What biaxial strain in the (001) plane gives GeO2 (rutile) a bulk modulus of 230 GPa, within 4 GPa? PBEsol calculations in Quantum ESPRESSO provide the answer. Calculations are available only at -1.5, 0, +1.5 and +3 %.

The first result, at +1.5 %, is 199 GPa.

The result lies below the target, and one run cannot tell which way to move. Trying 0 % gives 229 GPa.

The search therefore ends, since the result is within the tolerance.